Memo: which of the films with (100) faces meets the wanted ionisation energy

This memo covers a search through 10 films with (100) faces for an ionisation energy of 6.09 eV, with a tolerance of 0.10 eV. I run LDA calculations in Quantum ESPRESSO on one candidate at a time. All structures used here had already been relaxed with PBEsol.

The table below lists the band gap of each candidate from earlier calculations.

```
candidate	crystal structure	film	band gap (eV)
Sc2GeTe2Se2(100)	Imm2	8.4 Å	0.405
ZrO2(100)	P4_2/nmc	9.0 Å	2.993
HfO2(100)	rutile	12.0 Å	3.974
K2HgO2(100)	I4/mmm	7.8 Å	1.428
SiGe(100)	C2/m	12.8 Å, H-capped	0.793
SiO2(100)	rutile	10.5 Å	4.526
Hf5S2O8(100)	–	12 Å, S at the surface	1.381
GeTe(100)	–	12 Å, Ge at the surface	0.441
ZrHfO4(100)	Pmmn	7.1 Å	3.480
IrSbTe(100)	Pca2_1	12.8 Å	0.156
```

My choice follows a trend from earlier results for films with (100) faces: a larger band gap mostly means a higher ionisation energy.

The first calculation, for K2HgO2(100), gives an ionisation energy of 3.16 eV. The value lies below the target, which points to a larger band gap. The next candidate is SiO2(100), with 4.526 eV, and it yields 8.89 eV. A straight line through the last two results puts the target at a band gap of about 3.012 eV. Of the remaining candidates, ZrO2(100) comes nearest (2.993 eV), and it gives 5.47 eV. A straight line through the last two points gives a target band gap of roughly 3.271 eV. Among those left, ZrHfO4(100) is closest at 3.480 eV, and its result is 6.15 eV. That matches the target of 6.09 eV, and the search ends after four runs.